The task is to find the strain along [1-100] under uniaxial stress at which HfNb2Mo3N6 (P3m1) has a uniaxial stress of 5.22 GPa, allowing a deviation of 1.00 GPa. To do so, we perform calculations with PET-MAD-S 1.6 in UPET 0.3.1. It should be kept in mind that runs are possible at -3, -1.5, +1.5 and +3 % and at no other settings.

At +3 %, the calculated value is 9.80 GPa.

Our result is too high, and we use what is known to decide the next step. As more stretching needs more tensile stress, the appropriate setting is −1.5 %. With it we obtain −5.69 GPa.

If we draw a straight line through the last two runs, it meets the target at roughly +1.7 %. We therefore take the nearest available setting, +1.5 %, and obtain 5.16 GPa.

This lies within the tolerance, and we stop the search at this point.